### PbZrO3 (P4mm): density against biaxial strain in the (100) plane

We seek the biaxial strain in the (100) plane at which PbZrO3 (P4mm) has a density of 7.38 g/cm³, to within 0.02 g/cm³. The density is calculated with SevenNet-0+D3(BJ) using SevenNet. Consider only 0, +1.2, +2.4 and +3.6 %, since runs at any other setting are not possible here.

The first run, at 0 %, gives 7.72 g/cm³. The current result is too high. It is known that stretching a crystal usually lowers its density. The search therefore moves to +1.2 %, which gives 7.61 g/cm³.

Drawing a straight line through the last two results puts the target near +3.7 %. The closest setting available is +3.6 %. It gives 7.38 g/cm³. Since this agrees with the target 7.38 g/cm³ within the tolerance, the search stops here.